Using PBE in VASP, I looked for the biaxial strain in the (0001) plane at which the density of ZnS (wurtzite) equals 4.07 g/cm³ to within 0.01 g/cm³. Only the following settings could be computed: -2.4, -1.2, 0, +1.2 and +2.4 %.

The first calculation, at 0 %, comes out at 4.00 g/cm³. So far the value was too low. It is well established that stretching a crystal usually lowers its density, so the next setting to try was -2.4 %, and it gave 4.15 g/cm³. The linear estimate from the last two runs is about -1.1 %. The nearest setting I can use is -1.2 %, which gives 4.07 g/cm³. Since this is within the tolerance, there was no need for another run.

I have gathered all of these runs in the table that follows, listed in the order I ran them.

```
strain (%)  density (g/cm³)
0                      4.00
-2.4                   4.15
-1.2                   4.07
```